At which biaxial strain in the (010) plane does the volume per atom of Sc2PBr2Cl (Pmmm) reach 25.813 Å³, within 0.090 Å³? This is determined here through PET-OMat-S calculations in UPET. Only the settings -2, -1, 0, +1 and +2 % are accessible to the calculations.

A first calculation is made at 0 %, with the result 24.887 Å³.

At this stage the result is too low. It is known that stretching a crystal usually gives it more volume. The search therefore moves to +1 %, where the value is 25.325 Å³.

A linear estimate from the last two results places the target near +2.1 %. At +2 %, the closest setting available, the value is 25.775 Å³.

The value is sufficiently close to the target of 25.813 Å³, and the search is complete after three runs.